Finding the biaxial strain in the (0001) plane that gives InGaZnO4 (R3m) a wanted volume per atom

Question: at what biaxial strain in the (0001) plane is the volume per atom of InGaZnO4 (R3m) equal to 11.595 Å³, within 0.020 Å³? Method: PET-OMAD-S calculations with UPET. The choice is limited to -1.5, -0.75, 0, +0.75 and +1.5 %, the only settings at which runs can be made.

We start at 0 % and get 11.698 Å³.

The value is too high. Since stretching a crystal usually gives it more volume, the next setting to try is −0.75 %, which gives 11.605 Å³. The search is done: −0.75 % gives 11.605 Å³, close enough to 11.595 Å³. It took two runs.